We want the pressure at which MgS (rock salt) has a minimum direct gap of 5.1 eV, give or take 0.1 eV. The runs below use PBE in PySCF 2.15.1. Before these calculations, the structures had been relaxed with a different method, PBEsol. Only the following settings are available for the runs: 0, 5, 10 and 15 GPa.

I started at 0 GPa, which gives 3.7 eV.

The first run already used the setting at the end of the range, and the value came out too low. That leaves only the settings on one side to try, so the next run was 5 GPa. It gave 4.2 eV.

From the last two results, a straight line hits the target at roughly 14.0 GPa. The nearest setting, 15 GPa, gives 5.0 eV.

That meets the target within the tolerance, and the search ends here.

Below is a summary of every calculation mentioned above, listed in the order it was done.

| pressure (GPa) | minimum direct gap (eV) |
|---|---|
| 0 | 3.7 |
| 5 | 4.2 |
| 15 | 5.0 |